Using pressure to steer WSi2 (I4/mmm) toward a chosen transverse speed of sound

At which pressure does the transverse speed of sound of WSi2 (I4/mmm) reach 4.20 km/s, within 0.01 km/s? We answer this with PET-OMAD-S calculations in UPET. The settings available for the runs are 0, 2.5, 5 and 10 GPa, and no others.

The first run, at 0 GPa, gives 4.12 km/s. The value from the first run, made at the extreme setting, is too low. With only one direction left, we take 5 GPa next. The result is 4.20 km/s. That is within the tolerance, and the search ends after two runs.